Using GPAW 26.7.0 with HSE06@PBE, we search for the pressure at which Al2Ga2SbAs3 (Fmm2) reaches a band gap of 1.26 eV, within 0.01 eV. Before these calculations, the structures had been relaxed with another method, PBEsol. Calculations are available only at the following settings: 0, 1, 2, 3 and 4 GPa.

The first run, at 4 GPa, gives 1.42 eV. Since the first run already sat at one end of the range of settings and its value was too high, the remaining candidates all lie on one side of it. Of these, 2 GPa comes next, and it gives 1.34 eV.

Taking the last two runs and joining them with a straight line, we expect the target at roughly 0.0 GPa. The closest available setting, 0 GPa, gives 1.26 eV. The result lies within the tolerance, so no further runs are needed.